# Finding the biaxial strain in the (0001) plane at which Al2AsP (P3m1) reaches a target band gap

I looked for the biaxial strain in the (0001) plane that brings the band gap of Al2AsP (P3m1) to 1.36 eV, within 0.02 eV, using PBE in GPAW 26.7.0 and trying one setting after another. Runs are possible only at 0, +1, +2 and +3 %, so that is the set of settings to choose from.

The first setting was +1 %, with a result of 1.70 eV.

This was above the target, but with only one run I could not tell which direction to take, so I tried +3 % next and got 1.36 eV. Since this lies within the tolerance, the search was complete after two runs.